### MnNi3O4 (P2/m): choosing the biaxial strain in the (001) plane to reach a given volume per atom

The question here is at which biaxial strain in the (001) plane the volume per atom of MnNi3O4 (P2/m) reaches 9.723 Å³, within 0.020 Å³. I answered it with rigid-ion Morse calculations in LAMMPS. I could run the calculations only at the following settings: -1, 0, +1 and +2 %.

The starting point was 0 %, where the value came out as 9.605 Å³.
The last result was too low, and because stretching a crystal usually gives it more volume, the following run used +1 %. It returned 9.734 Å³.
The result meets the target of 9.723 Å³ within the tolerance, which ended the search after two runs.
Between the runs, the value of 9.723 Å³ would be met exactly at roughly +0.91 %.